Matching a wanted mean nearest-neighbour distance within crystals of space group C2/m that contain sulfur

Which of 11 crystals of space group C2/m that contain sulfur has a mean nearest-neighbour distance of 2.70 Å, within 0.03 Å? I worked through them one at a time with PBEsol calculations in VASP 6.6.1.

For each candidate I already had the mean atomic mass, shown in this table.

| candidate | mean atomic mass (u) |
|---|---|
| Li2LaBiS4 | 61 |
| Li2VCoS4 | 31 |
| Sn6Te3Se2S | 107 |
| Li3AlGa2S6 | 32 |
| Pt3Se4S2 | 107 |
| Ag2BiSbS4 | 84 |
| Pb5Te4S | 158 |
| Sr2SO5 | 36 |
| Pb7Te2S5 | 133 |
| Ti3SiS8 | 36 |
| ZrAg2PbS4 | 80 |

For crystals of space group C2/m that contain sulfur, earlier results show that those with a higher mean atomic mass mostly have a larger mean nearest-neighbour distance, so I used that to guide the choice.

1. I started with Li2VCoS4, which gives 2.34 Å.
2. That is too low. The next candidate has a higher mean atomic mass. It is ZrAg2PbS4, at 80 u, and it gives 2.63 Å.
3. A straight line through the last two results puts the target at a mean atomic mass of about 92 u. Of the candidates left, Ag2BiSbS4 comes nearest with 84 u, and it gives 2.72 Å.

This crystal is the one I was searching for.